Among 10 crystals that contain molybdenum, we look for one with a minimum direct gap of 4.8 eV, within 0.1 eV, calculating the minimum direct gap with PBE0@PBE in GPAW for one candidate at a time. We used structures that had previously been relaxed with PBEsol.

The mean atomic mass is already known for every candidate and is listed below.

```
candidate          mean atomic mass (u)
ZnCdMo2O8 (P2)                       41
WMoO6 (P4cc)                         47
Na2HfMoO6 (R3)                       42
MgMoN2 (P6_3/mmc)                    37
W3MoS12 (P4)                         65
CaMoO4 (I4_1/a)                      33
WMoO6 (Cmm2)                         47
WMoO6 (P6/mmm)                       47
Li2ZrMoO6 (R3)                       30
BeMoO4 (F-43m)                       28
```

Earlier results for crystals that contain molybdenum show that those with a higher mean atomic mass mostly have a smaller minimum direct gap, and we use this to guide the choice among them. We begin with CaMoO4, whose minimum direct gap comes out at 5.9 eV. To bring the result down, we pick a crystal with a higher mean atomic mass, namely ZnCdMo2O8 (41 u), and obtain 4.8 eV. This is within the tolerance of the target value, so this crystal is the one we were looking for, found after two runs.